**Biaxial strain in the (001) plane needed for a given mean nearest-neighbour distance in Si4GeSnC4 (Imm2)**

Calculations with LDA, run in SIESTA, were used to find the biaxial strain in the (001) plane that brings the mean nearest-neighbour distance of Si4GeSnC4 (Imm2) to 1.991 Å, allowing a deviation of 0.001 Å. For this question the available runs cover -1, 0, +1 and +2 % only.

Starting at 0 %, the calculation gives 1.973 Å. The value so far is too low, and since stretching a crystal usually moves its atoms apart, the next setting to try is +1 %, which gives 1.983 Å. By a linear estimate from the last two runs, the target should lie near +1.8 %. Using the closest available setting, +2 %, gives 1.991 Å. The result lies within the allowed deviation from the target, so the search ends after three runs.